Target density for Mg2SiSnAs4 (I-4) and the biaxial strain in the (100) plane that yields it

This entry searches for the biaxial strain in the (100) plane at which Mg2SiSnAs4 (I-4) has a density of 4.056 g/cm³, within 0.007 g/cm³. All runs use PBEsol in VASP. Runs are available only at -2, -1, 0, +1 and +2 %.

At +2 %, the first run gives 3.974 g/cm³.

The value so far is too low. Since stretching a crystal usually lowers its density, the next setting is +1 %. It gives 4.006 g/cm³.

The last two runs, joined by a straight line, point to about -0.6 %. The closest available setting is -1 %, which gives 4.078 g/cm³.

A straight line through the two latest runs meets the target at about -0.4 %. At 0 %, the nearest setting, the run gives 4.041 g/cm³.

Neither -1 % nor 0 % gives a result within the tolerance, though 4.056 g/cm³ lies between the two. The best available is 0 %, which gives 4.041 g/cm³. Interpolating linearly gives about -0.4 % for the target.